The aim is to find, among 10 crystals of space group Imma that contain oxygen, one with a maximum atomic spin moment of 2.287 μB, within a tolerance of 0.070 μB. The calculations use PBEsol in the unnamed plane-wave code and are done one candidate at a time. Earlier calculations provide the volume per atom for all candidates. They are collected here.

| candidate | volume per atom (Å³) |
|---|---|
| NiCuO4 | 10.6 |
| MgCoGeO4 | 10.3 |
| RuPbO3 | 12.1 |
| VO2 | 15.5 |
| LiMn2O4 | 9.5 |
| CaRuO3 | 11.2 |
| SrRuO3 | 11.9 |
| BaHfV2O7 | 11.9 |
| LiCo2O4 | 8.9 |
| BaHfCr2O7 | 11.7 |

Among crystals of space group Imma that contain oxygen, a larger volume per atom has mostly gone with a smaller maximum atomic spin moment in earlier results. We use this to pick the next candidate.

Starting with NiCuO4, we obtain 0.259 μB.

The value lies below the target. The next candidate, LiCo2O4, has a smaller volume per atom of 8.9 Å³ and yields 2.297 μB.

LiCo2O4 gives 2.297 μB and meets the target. In total we needed two runs.